Among 14 films with (11-20) faces, a crystal with an ionisation energy of 4.68 eV, within 0.08 eV, was sought. Candidates were calculated one after another using PBEsol in GPAW. For each candidate, band gap was available from earlier calculations and is shown here.

| candidate | crystal structure | film | band gap (eV) |
|---|---|---|---|
| Cd2AsCl(11-20) | P3m1 | 4.4 Å | 1.74 |
| SrZrBi2(11-20) | R-3m | 4.3 Å | 0.71 |
| CsRbH2(11-20) | R-3m | 8.6 Å | 2.14 |
| Al2InAs3(11-20) | P3m1 | 8.2 Å | 1.08 |
| Al2PN(11-20) | R3m | 5.2 Å | 0.77 |
| AlInSbP(11-20) | R3m | 8.5 Å | 0.99 |
| RbKCl2(11-20) | R-3m | 6.8 Å | 4.11 |
| MnCdTeSe(11-20) | R3m | 4.4 Å | 0.55 |
| ZnS(11-20) | wurtzite | 5.7 Å | 2.79 |
| Ga2PN(11-20) | P3m1 | 5.3 Å | 1.04 |
| CdSe(11-20) | wurtzite | 8.6 Å | 1.56 |
| GaIn2As3(11-20) | P3m1 | 8.4 Å | 0.96 |
| TiZnO3(11-20) | R-3 | 7.6 Å | 2.99 |
| InBP2(11-20) | R3m | 5.4 Å | 0.20 |

The choice was guided by earlier results for films with (11-20) faces: in most of them, a larger band gap came with a higher ionisation energy.

For the first candidate, ZnS(11-20), the calculated ionisation energy was 6.23 eV.

The value was too high. The search moved to a smaller band gap with AlInSbP(11-20) (0.99 eV), which gave 5.09 eV.

A straight line through the last two results put the target at a band gap of about 0.34 eV. Of the remaining candidates, InBP2(11-20) came nearest, with 0.20 eV, and it gave 4.31 eV.

The last two results, joined by a straight line, suggested a band gap of about 0.57 eV. The next run was therefore for MnCdTeSe(11-20), at 0.55 eV, and gave 4.68 eV.

With a result within the tolerance around the target of 4.68 eV, this crystal was taken as the match after four runs.